Which of 13 crystals that contain sulfur has a minimum direct gap of 1.1 eV, within 0.1 eV? We calculate the minimum direct gap with PBEsol+D3 in SIESTA, one candidate after another.

Earlier calculations give the volume per atom of each candidate, as the following table lists.

| candidate | structure | volume per atom (Å³) |
|---|---|---|
| ZnS | wurtzite | 18.7 |
| ZnS | P6_3mc | 19.1 |
| La2SO2 | P-3m1 | 19.1 |
| Zn3SeS2 | I-4m2 | 19.6 |
| Al2Ga2Se3S | P3m1 | 23.4 |
| In4Se3S | P3m1 | 27.5 |
| AlAgS2 | I-42d | 20.4 |
| Zn5Se2S3 | R3m | 20.3 |
| Cd2HgSe2S | I-4m2 | 26.6 |
| KAg2PS4 | I-42m | 21.1 |
| MgCd3Se2S2 | P3m1 | 25.1 |
| Sr2Sb2S3O2 | C2/m | 20.9 |
| Cd3Te2S | I-4m2 | 29.4 |

The choice follows a trend from earlier results for crystals that contain sulfur: where the volume per atom is larger, the minimum direct gap is mostly smaller.

For the first candidate, Cd2HgSe2S, the calculation yields 0.2 eV.

We continue with Al2Ga2Se3S, whose volume per atom is smaller at 23.4 Å³, because the last result is too low. This yields 1.4 eV.

A linear estimate from the last two results places the target near a volume per atom of 24.2 Å³. The nearest remaining candidate is MgCd3Se2S2 (25.1 Å³), which yields 1.1 eV.

This crystal meets the target of 1.1 eV, and the search stops.